Which of 11 crystals that contain sulfur has a band gap of 2.0 eV, within 0.1 eV? The band gap is calculated with r2SCAN+rVV10 in VASP, one candidate at a time. The geometries come from an earlier relaxation with HSE06+D3.

The mean atomic mass of each candidate is already known and is listed below.

\begin{tabular}{lrr}
\hline
candidate & structure & mean atomic mass (u) \\
\hline
In4Sb4Se3S & Cm & 101.3 \\
MoS2 & R3m & 53.4 \\
Sc2Te2S & R-3m & 75.4 \\
GaS & R-3m & 50.9 \\
GaS & P6\_3/mmc & 50.9 \\
CS14 & R-3m & 30.7 \\
P2Te2S & R-3m & 69.8 \\
H2C4SN & P2\_1/c & 12.0 \\
H2C9S2N2Cl2 & P-1 & 16.1 \\
H3C4S2NO & P-1 & 13.2 \\
Sb2S3 & Pnma & 67.9 \\
\hline
\end{tabular}

Previous results for crystals that contain sulfur relate the two properties. Those with a higher mean atomic mass mostly have a smaller band gap, and this directs the choice.

The search starts with H2C4SN, which gives 3.2 eV. A value above the target calls for a higher mean atomic mass. The choice is GaS (R-3m), whose mean atomic mass is 50.9 u, and its result is 2.1 eV. The search is complete. This crystal is the one that was looked for.